The mean nearest-neighbour distance of Fe3Ni5Pt4 (Pmmm) as a function of strain along [001] under uniaxial stress

Calculations with MACE-MPA-0 in MACE 0.3.16 are used to answer one question: at which strain along [001] under uniaxial stress does Fe3Ni5Pt4 (Pmmm) reach a mean nearest-neighbour distance of 2.6072 Å, within 0.0004 Å? The available settings are limited to -1.2, 0, +1.2 and +2.4 %. Other settings cannot be computed.

We start at 0 %. The result is 2.6005 Å.

Here the result is too low. Since stretching a crystal usually moves its atoms apart, we can tell where to look rather than guess. The next run uses +1.2 %, and it yields 2.6070 Å. We are now within the tolerance, and the search is complete.